Selection of a crystal from crystals that contain chlorine by its band gap

Which of 10 crystals that contain chlorine has a band gap of 3.49 eV, within 0.20 eV? This was determined by calculating the band gap of one candidate at a time in VASP 6.6.1 with PBEsol. Earlier calculations provide formation energy for all candidates, as summarised below.

```
candidate            formation energy (eV/atom)
La6In8ICl (I4/m)                          −0.87
CsRbAgBiCl6 (F-43m)                       −1.36
Ca4Cl5F3 (P-43m)                          −2.82
Ag5PS4Cl2 (Amm2)                          −0.29
Ba10As5Br4Cl (R-3m)                       −1.65
Mg2PCl (P-6m2)                            −0.95
Cu2NCl (P3m1)                              0.26
Na2Hf3Cl8 (R3m)                           −1.56
Na3Ca2Cl7 (I4/mmm)                        −2.00
Li6AsClO5 (F-43m)                         −1.93
```

The choice was guided by a trend seen in earlier results for crystals that contain chlorine: a higher formation energy mostly comes with a smaller band gap. Ba10As5Br4Cl was calculated first and gives 1.02 eV. Too low a value is obtained, so the search moves to a lower formation energy. Ca4Cl5F3, at −2.82 eV/atom, gives 5.10 eV. From a straight line through the two most recent results, a formation energy of about −2.36 eV/atom is expected to meet the target. Na3Ca2Cl7, with −2.00 eV/atom, is nearest among those left and yields 3.61 eV. This crystal meets the tolerance and is the one that was looked for.